## The number of layers that gives WS2 (P6_3/mmc) a chosen band gap

This entry finds the number of layers at which the band gap of WS2 (P6_3/mmc) reaches 1.328 eV, within 0.050 eV. Calculations with rev-vdW-DF2 in CP2K 2026.2 supply each value. The geometries rest on a prior relaxation with PBE+D3(BJ), a different method from the one used for the values. Only the settings 1, 2, 3 and 4 layers are available for this search.

The initial setting is 3 layers, and the result is 1.111 eV. The result lies below the target. A second run at 2 layers shows the direction and gives 1.337 eV. This meets the target of 1.328 eV within the tolerance, so no further run follows.